Calculations with PBEsol in Quantum ESPRESSO 7.5 are used to find the biaxial strain in the (001) plane at which AlInO3 (Cm) has a band gap of 2.000 eV, within 0.009 eV. The set of permitted settings is limited to -3, -2, -1 and 0 %.

Starting at 0 %, the run returns 2.026 eV. With the first run at an end of the range and its value too high, only one direction is left to explore. The workflow continues with -2 %: 1.938 eV. A straight line through the last two runs reaches the target at about -0.6 %. The nearest available setting is -1 %, which gives 1.999 eV. That lies within the tolerance, which ends the search.